The strain along [0001] under uniaxial stress at which AuPdSn2 (P-3m1) reaches a target density

Runs with PBE in GPAW are used to find the strain along [0001] under uniaxial stress at which AuPdSn2 (P-3m1) has a density of 10.198 g/cm³, to within 0.004 g/cm³. Calculations are available only at the following settings: -1, 0, +1 and +2 %.

At +2 %, the first run yields 10.140 g/cm³. As the result to date is too low, and because stretching a crystal usually lowers its density, the search moves to 0 %. This gives 10.201 g/cm³. The result agrees with the target of 10.198 g/cm³ within the tolerance, so the search stops here.